For SrCl2 (fluorite), the band gap should come to 5.835 eV, within 0.020 eV, and the task is to find the biaxial strain in the (001) plane that does this. Calculations are made with r2SCAN in Quantum ESPRESSO 7.5. These calculations start from structures relaxed earlier with PBEsol. Runs are possible only at the following settings: -4.5, -3, -1.5 and 0 %.

The first run, at 0 %, gives 5.952 eV. The starting point was the extreme setting, and the value it produced was too high. Because no setting lies further out, the remaining candidates are all on one side. Running -1.5 % gives 5.948 eV.

The value changed the right way but not enough, so I go on to -4.5 %, which gives 5.647 eV. The straight line through the two latest points crosses the target at roughly -2.6 %. At -3 %, the nearest setting, the value is 5.848 eV. The target of 5.835 eV is now met within the tolerance, so the search ends after four runs.